The aim is to find, among 12 crystals that contain tantalum, a crystal whose electronic permittivity is 4.406 to within 0.200. Candidates are calculated one after another using PBEsol in VASP 6.6.1. For each candidate, the minimum direct gap has already been calculated. These values are as follows.

| candidate | structure | minimum direct gap (eV) |
|---|---|---|
| Sr2TaBiO6 | R-3 | 2.33 |
| LiTaO2 | P6_3/mmc | 1.92 |
| TaAlO4 | C2/m | 4.43 |
| Li2MgTa2O7 | I4/mmm | 2.64 |
| Ba3SrTaNbO9 | P3m1 | 3.19 |
| CsNaTa2O6 | Amm2 | 2.52 |
| KNaTa2O6 | Amm2 | 2.32 |
| BaLi2Ta2O7 | I4/mmm | 2.48 |
| LuTaO4 | P2/c | 4.27 |
| LuTaGe2O6 | Fm-3m | 1.45 |
| SrLi2Ta2O7 | I4/mmm | 2.53 |
| LiTaO3 | Cmcm | 3.72 |

Earlier results for crystals that contain tantalum show that those with a larger minimum direct gap mostly have a lower electronic permittivity. This relation guides the choice of the next candidate.

Calculation begins with BaLi2Ta2O7, which gives 4.847.

The value lies above the target. Moving to a larger minimum direct gap, the next choice is Li2MgTa2O7 (minimum direct gap: 2.64 eV), with the result 4.634.

Being too high, the last result points to a larger minimum direct gap. Ba3SrTaNbO9, with 3.19 eV, is calculated next and gives 4.517.

This is the crystal that was sought, and the search ends here.